We want the biaxial strain in the (110) plane at which YSc2N3 (I4/mmm) has a volume per atom of 12.512 Å³. A tolerance of 0.010 Å³ is allowed. The runs use CHGNet 0.3.0 in the chgnet package. Only -2.25, -1.5, -0.75 and 0 % can be used as settings.

First run: 0 %. Result: 12.796 Å³. We try −1.5 % next, because the value is too high and stretching a crystal usually gives it more volume. The run gives 12.601 Å³. The last two runs define a straight line. It meets the target at roughly −2.18 %. At −2.25 %, the nearest setting, we get 12.508 Å³. This meets the target of 12.512 Å³. The search took three runs.

All runs so far are collected in the table below, in order.

\begin{tabular}{lr}
\hline
strain (\%) & volume per atom (Å³) \\
\hline
0 & 12.796 \\
-1.5 & 12.601 \\
-2.25 & 12.508 \\
\hline
\end{tabular}